This search looks for the thickness of a film with (010) faces at which Bi2O3 (P2_1/c) has a surface energy of 0.379 J/m², within 0.001 J/m². Each run uses PBEsol in Quantum ESPRESSO. Runs are available only at 4, 8.1, 12.1 and 16.2 Å.

The first setting is 8.1 Å. It gives 0.365 J/m². The result is too low. To learn the direction, a second run is made at 12.1 Å. It gives 0.376 J/m². The result is closer but not yet there. A run further on, at 16.2 Å, gives 0.379 J/m². The value 0.379 J/m² at 16.2 Å lies within the tolerance. The target of 0.379 J/m² is reached.